The aim was to identify, among 13 crystals of space group Cm that contain oxygen, a crystal whose band gap is 3.0 eV to within 0.1 eV, with each candidate calculated in turn by PBE in GPAW 26.7.0. The formation energy of each candidate is known from earlier calculations and is listed in the following table.

| candidate | formation energy (eV/atom) |
|---|---|
| Si2Sn2SO7 | −1.69 |
| HfNbVO6 | −2.73 |
| ZnSn2PbO6 | −1.43 |
| Ta2MnFeO8 | −2.21 |
| Hg4B3SbO10 | −1.26 |
| Cd4B3SbO10 | −1.65 |
| Hf3GeO8 | −2.89 |
| IrRuW2O10 | −1.48 |
| MgCd5O6 | −1.26 |
| Al3InO6 | −2.46 |
| Sc2HfSiO7 | −3.24 |
| HfTi2GeO8 | −2.74 |
| Zn4B3SbO10 | −1.74 |

Among crystals of space group Cm that contain oxygen, a higher formation energy has mostly gone with a smaller band gap in earlier results, and the choice of candidates is guided by this.

1. Calculated first, HfNbVO6 has a band gap of 0.0 eV.
2. Being too low, this led us to a candidate with a lower formation energy, namely Sc2HfSiO7 (−3.24 eV/atom), for which the calculation gives 4.5 eV.
3. On a linear estimate from the two most recent results, the target corresponds to a formation energy near −3.07 eV/atom. The closest remaining candidate is Hf3GeO8, at −2.89 eV/atom. Its result is 3.0 eV.

This crystal is therefore the one that was looked for, and the search ends after three runs.